We look for the biaxial strain in the (0001) plane that brings the volume per atom of VAsCl (P3m1) to 18.1 Å³, allowing a deviation of 0.1 Å³. Each run uses PBE+D3(BJ) in VASP. We are restricted to runs at 0, +1, +2 and +3 %.

The search begins with a run at 0 %, which gives 17.4 Å³. It is known that stretching a crystal usually gives it more volume. Since the value so far is too low, this points the search toward +1 %, and that setting gives 17.6 Å³. A linear estimate based on the last two runs gives about +3.5 %. Running at the nearest setting, +3 %, yields 18.1 Å³. At +3 %, the value is 18.1 Å³, which meets the target of 18.1 Å³. The search took three runs.